## Locating the biaxial strain in the (10-10) plane at which Ta3Al2Si2C3 (R3m) reaches a set volume per atom

For Ta3Al2Si2C3 (R3m), we look for the biaxial strain in the (10-10) plane at which the volume per atom equals 12.857 Å³ to within 0.020 Å³. Each run uses PBEsol in Quantum ESPRESSO. Calculations can be done at -0.75, 0, +0.75 and +1.5 % only, which sets the resolution of the answer.

A first run at 0 % yields 12.727 Å³. The value so far is too low. Since stretching a crystal usually gives it more volume, the next run moves to +1.5 %. It gives 13.013 Å³. From the last two runs, a linear estimate gives +0.68 %. At +0.75 %, the closest available setting, the result is 12.870 Å³. With this, the target is met and the search is complete.